Calculations with PBEsol, performed in GPAW 26.7.0, are used to locate the strain along [0001] under uniaxial stress at which Cd4TeSeS2 (P3m1) has a volume per atom of 27.46 Å³, within 0.02 Å³. Within this study, a crystal can be computed at -3, -2, -1 and 0 % only.

The first run, at 0 %, gives 27.62 Å³. It is well established that stretching a crystal usually gives it more volume. As the current result was too high, the setting -1 % was the sensible next choice, and it returned 27.52 Å³. A straight line through the last two runs reaches the target at about -1.6 %. The nearest available setting is -2 %, which gives 27.43 Å³. Between the neighbouring settings -2 % and -1 %, the results straddle 27.46 Å³, and neither is close enough to count as a success. Of the two, -2 % comes nearer, giving 27.43 Å³. A linear estimate places the target at roughly -1.7 %.